The goal is an electron affinity of 1.43 eV, within 0.10 eV, found among 12 films with (11-20) faces that contain oxygen. The electron affinity of each candidate is calculated in turn with PBEsol in GPAW.

For reference, the table below gives the mean nearest-neighbour distance of the candidates, taken from earlier calculations.

```
candidate       crystal structure                    film  mean nearest-neighbour distance (Å)
YAlO3(11-20)                 R-3c                   7.9 Å                                 1.93
NaLaO2(11-20)                R-3m                   7.3 Å                                 2.26
Cs2O(11-20)                  R-3m                   6.2 Å                                 2.62
MgZnO2(11-20)                R-3m                   9.0 Å                                 2.04
ZnSiO3(11-20)                 R3m                   6.3 Å                                 1.74
LaYO3(11-20)                 P3m1                   3.8 Å                                 2.16
AlCuO2(11-20)            P6_3/mmc                   4.3 Å                                 1.81
Ti2SiO3(11-20)                  –  8 Å, Si at the surface                                 1.99
Y2SO2(11-20)                P-3m1                   5.6 Å                                 2.29
WO3(11-20)                 P6/mmm                   8.6 Å                                 1.91
CuScO2(11-20)            P6_3/mmc                   6.4 Å                                 1.87
NbCuO3(11-20)                R-3c                  10.3 Å                                 1.88
```

For films with (11-20) faces that contain oxygen, the mean nearest-neighbour distance and the electron affinity have mostly moved in opposite directions in earlier results. So we pick candidates with that in mind. First up is Ti2SiO3(11-20), with an electron affinity of 3.84 eV. Since the result is too high, we turn to NaLaO2(11-20), which has a larger mean nearest-neighbour distance (2.26 Å). It gives 1.25 eV. That is below the target. A crystal with a smaller mean nearest-neighbour distance should help, so LaYO3(11-20) (2.16 Å) is next, giving 1.50 eV. That fits the target of 1.43 eV. The crystal is found after three runs.